The band gap of 10 crystals that contain cadmium is computed candidate by candidate at the SCAN level in GPAW 26.7.0 until a value of 1.4 eV within 0.1 eV is obtained. The crystal structures had been relaxed beforehand with PBE. Known values of the mean atomic mass are given for all candidates in the following table.

| candidate | structure | mean atomic mass (u) |
|---|---|---|
| CdHgTeSe | P3m1 | 129.89 |
| Mg3CdSe2S2 | P3m1 | 50.92 |
| MgCd3S4 | Amm2 | 61.22 |
| Cd3Si3B2C2 | P-6m2 | 46.71 |
| Be3CdSe2S2 | P3m1 | 45.19 |
| MgCdTe2 | R3m | 97.98 |
| Cd3Pb3B2C2 | P-6m2 | 100.45 |
| Cd3TeC | Pmmm | 95.37 |
| Cd3HgSeS3 | P3m1 | 89.12 |
| CdHgTeSe | Pmm2 | 129.89 |

The choice of candidates is guided by earlier results for crystals that contain cadmium, in which those with a higher mean atomic mass mostly show a smaller band gap.

The first candidate, Mg3CdSe2S2, yields a band gap of 2.5 eV. Since this result is too high, a crystal with a higher mean atomic mass is selected next: Cd3HgSeS3, with 89.12 u, which gives 0.6 eV. Since this result is too low, a crystal with a lower mean atomic mass is selected next: MgCd3S4, with 61.22 u, which gives 1.8 eV. The wanted crystal could not be located among the candidates examined. It is inferred from the results and the governing rule that its mean atomic mass lies between 61.22 u and 89.12 u, a range in which no untried candidate is found. Across the three runs performed, the closest value, 1.8 eV, was computed for MgCd3S4.